## Searching bromine-doped crystals that contain sulfur for a target substitution energy

We search 14 bromine-doped crystals that contain sulfur for one with a substitution energy of 0.48 eV, within 0.08 eV. Each candidate is calculated in turn with PBEsol in VASP.

The distance to the site's neighbours of each candidate is known from previous calculations and is given in the table.

```
candidate   crystal structure                                                                defect  mean distance to neighbours (Å)
Mg2Hg2SeS3               Fmm2                                            Br-doped, cell of 32 atoms                           2.8797
CdZnS2                   P3m1                                            Br-doped, cell of 36 atoms                           2.7326
Cd2SeS                    R3m  Br-doped, +0.5% biaxial strain in the (0001) plane, cell of 28 atoms                           2.8619
MgCdS2                    R3m                                            Br-doped, cell of 28 atoms                           2.8009
MgZnS2                  P-4m2   Br-doped, +1.5% biaxial strain in the (001) plane, cell of 32 atoms                           2.7249
Sb2TeSeS                  P-1                                            Br-doped, cell of 30 atoms                           3.0131
CdS2                     Pa-3                                            Br-doped, cell of 24 atoms                           2.7639
Mg4Te2SeS                Amm2                                            Br-doped, cell of 32 atoms                           2.8363
ZrWCS                   P-6m2                                            Br-doped, cell of 32 atoms                           2.7609
Ag2S                     Cmcm   Br-doped, −2.4% biaxial strain in the (001) plane, cell of 24 atoms                           2.7928
Re3MoTe4S4                R3m                                            Br-doped, cell of 24 atoms                           2.5053
Mg2HgSeS2                P3m1                                            Br-doped, cell of 24 atoms                           2.8380
CdHg5SeS5                P3m1                                            Br-doped, cell of 36 atoms                           2.9772
TiSn3Se2S6                 Cm                                            Br-doped, cell of 24 atoms                           2.8403
```

The choice is guided by a trend seen in earlier results for bromine-doped crystals that contain sulfur: a larger distance to the site's neighbours mostly means a lower substitution energy. The search begins with Br-doped Sb2TeSeS. Its calculated substitution energy is -0.11 eV. We need a higher value, so we choose Br-doped CdHg5SeS5 with its smaller distance to the site's neighbours of 2.9772 Å. It gives -0.22 eV. With Br-doped CdHg5SeS5, we moved away from the target, which the rule of thumb did not predict. The distance to the site's neighbours alone does not decide the outcome. The search continues. Since the value is too low, we move to Br-doped Mg2Hg2SeS3, which has a smaller distance to the site's neighbours (2.8797 Å). The result is 0.30 eV. A linear estimate from the last two results places the target near a distance to the site's neighbours of 2.8460 Å. The closest remaining candidate is Br-doped TiSn3Se2S6, with 2.8403 Å. It gives -1.01 eV. The rule of thumb fails for Br-doped TiSn3Se2S6, whose result lies further from the target. So the distance to the site's neighbours is only part of the story, and we go on. Since the value is too low, we move to Br-doped MgZnS2, which has a smaller distance to the site's neighbours (2.7249 Å). The result is 1.66 eV. Linear estimation from the last two results points to a distance to the site's neighbours of about 2.7759 Å. Next is Br-doped CdS2, closest at 2.7639 Å, giving 0.44 eV. This is the crystal we were after, which ends the search after six runs.